The question in this part is which of 9 crystals of three elements has an effective hole mass of 0.43 mₑ, within 0.05 mₑ, where the effective hole mass is calculated for one candidate at a time with r2SCAN in VASP 6.6.1.

For each of the candidates, the band gap had already been calculated previously, and the values are listed below.

| candidate | band gap (eV) |
|---|---|
| CsSnP (P6_3mc) | 0.825 |
| In2BiSe4 (P4/nnc) | 1.973 |
| CdHgS2 (P-4m2) | 0.607 |
| GaSb3As4 (R3m) | 0.298 |
| Al3As2N (Cmc2_1) | 1.978 |
| LuInO3 (R-3c) | 1.908 |
| HfSnS4 (C2/c) | 1.212 |
| Zn2CdS3 (P3m1) | 1.939 |
| Cd2PbS3 (P-3m1) | 0.948 |

Among crystals of three elements, previous results suggest that when the band gap is larger, the effective hole mass is mostly larger too, so this relation was used to select candidates.

The search begins with Cd2PbS3, for which the calculation gives 0.55 mₑ.

As this is too high, a crystal with a smaller band gap was needed, so CsSnP (band gap of 0.825 eV) came next and gave 0.49 mₑ.

From a linear estimate based on the last two results, the target lies at a band gap of about 0.702 eV. I therefore chose CdHgS2, the nearest remaining candidate with 0.607 eV, which gives 0.19 mₑ.

Because none of the untried candidates has a band gap between 0.607 eV and 0.825 eV, which is where the results and the search rule place the wanted crystal, we stopped after three runs. The closest value belonged to CsSnP, namely 0.49 mₑ.